Calculations with PBE, done in CP2K 2026.2, are used to find the pressure at which the lattice parameter a of YOF (R-3m) comes to 3.75 Å, within a tolerance of 0.01 Å. For reference, the available settings are 0, 2.5, 5 and 10 GPa, and no others.

The search starts at 0 GPa, with a result of 3.83 Å.
The current value is too high. From physics, pressure usually shortens the lattice parameters, so the search steps to 2.5 GPa. This gives 3.81 Å.
A straight line through the last two runs reaches the target at about 10.0 GPa. The nearest available setting is 10 GPa, which gives 3.75 Å.
The value is now close enough to 3.75 Å, and the search ends after three runs.